## Finding the thickness of a film with (001) faces that gives KF (rock salt) a target minimum direct gap

For KF (rock salt), the thickness of a film with (001) faces is varied until the minimum direct gap reaches 5.339 eV within 0.008 eV. All runs use LDA in GPAW 26.7.0. These calculations start from structures relaxed with another method, PBEsol. Calculations can be performed at 5.3, 10.6, 15.9 and 21.2 Å only.

The first run, at 21.2 Å, gives 5.497 eV. With the first run at an end of the range and its value too high, only one direction is left to explore. The workflow continues with 15.9 Å: 5.483 eV. The last step was in the right direction but short of the target. The run at 5.3 Å yields 5.338 eV. The result matches the target 5.339 eV within the tolerance, so no further runs are needed.

The table below lists all runs described above, in the order in which they were made.

| thickness (Å) | minimum direct gap (eV) |
|---|---|
| 21.2 | 5.497 |
| 15.9 | 5.483 |
| 5.3 | 5.338 |